**Biaxial strain in the (11-20) plane needed for a chosen density in Si3N4 (P6_3/m)**

The aim here is to find the biaxial strain in the (11-20) plane at which Si3N4 (P6_3/m) has a density of 3.10 g/cm³, to within 0.01 g/cm³. The runs were done with PBEsol in VASP 6.6.1. Bear in mind that we can only look at 0, +1, +2 and +3 %, since those are the settings for which runs can be done here.

At 0 %, the starting point, the result is 3.18 g/cm³.

The value so far is too high. Since stretching a crystal usually lowers its density, the next setting to try is +2 %, which gives 3.10 g/cm³. This is within the tolerance of the target, so the search stops here after two runs.